Which of these 9 crystals of space group P4/mmm has a formation energy of -2.435 eV/atom? We accept anything within 0.100 eV/atom and check candidates one by one with PBEsol calculations in CP2K 2026.2. From earlier calculations, we already know the mean nearest-neighbour distance of each candidate:

| candidate | mean nearest-neighbour distance (Å) |
|---|---|
| Sr2NbPO6 | 2.1272 |
| NbCo2Ru | 2.6011 |
| NbVMo2 | 2.7121 |
| Al2CuIr | 2.5886 |
| SrMgBr4 | 3.0177 |
| LaNbSn2O6 | 2.2524 |
| RbNaMg2F6 | 2.1625 |
| CoIrSi4 | 2.3388 |
| Ba2HfVO6 | 2.1595 |

Among crystals of space group P4/mmm, earlier results show that a larger mean nearest-neighbour distance mostly comes with a higher formation energy. This guides which candidate we try next.

Starting with NbVMo2, the formation energy is -0.092 eV/atom.

Too high. Sr2NbPO6, whose mean nearest-neighbour distance is 2.1272 Å, is smaller in mean nearest-neighbour distance and gives -2.503 eV/atom.

That matches the target of -2.435 eV/atom, and we can stop after two runs.